Here is the question. At which biaxial strain in the (001) plane does the volume per atom of Cu3Au5Sn8 (C2/m) reach 21.26 Å³, within 0.03 Å³? We answer it with r2SCAN calculations in the unnamed code. There are runs at -1.5, -0.75, 0, +0.75 and +1.5 %. Those are the only settings we can use.

The search begins at −0.75 %, which gives 21.12 Å³.

The value came out too low. What we know is that stretching a crystal usually gives it more volume. So +0.75 % is the sensible next step. It gives 21.41 Å³.

Use the last two points for a linear estimate. That gives about −0.03 %. The available setting nearest to it is 0 %, with 21.26 Å³.

The target of 21.26 Å³ is met. The setting is 0 %, with 21.26 Å³.